Calculations with SevenNet-0 (SevenNet 0.13.0) were used to establish which biaxial strain in the (10-10) plane brings the maximum zone-centre phonon frequency without LO shift of MoN (WC type) to 382.91 cm⁻¹, with a tolerance of 4.00 cm⁻¹. Runs are restricted to -3, -2, -1 and 0 %.

A value of 373.99 cm⁻¹ is obtained in the first run, at 0 %.
The first run was made at one end of the available range, and its result was too low. Only settings on one side of it therefore remain, and the next run uses -2 %, which gives 413.14 cm⁻¹.
As -2 % and 0 % give results on either side of the target, the search continues at -1 %, which lies between them. The value there is 394.61 cm⁻¹.
Between the adjacent settings -1 % and 0 % the results enclose 382.91 cm⁻¹ without either lying within the tolerance. A linear estimate between them gives about -0.4 %. The closest of the computed results is 373.99 cm⁻¹, obtained for 0 %.